For SrHfBi2Sb4 (P4/mmm), the question is at which pressure the lattice parameter c reaches 8.256 Å, within 0.009 Å. Calculations with MACE-MPA-0 in MACE 0.3.16 answer it one run at a time. It helps to keep in mind that the calculations cover just 0, 1, 2, 3 and 4 GPa, and nothing beyond these settings.

The search opens at 0 GPa, with a result of 8.360 Å. With the current result too high, physics offers a clear hint: pressure usually shortens the lattice parameters. Following that hint, the search moves to 1 GPa, which gives 8.307 Å.

Drawing a straight line through the two most recent results points to about 2.0 GPa. We take the closest setting, 2 GPa, and get 8.262 Å. With this, the target of 8.256 Å is met within the tolerance, and no further runs are needed.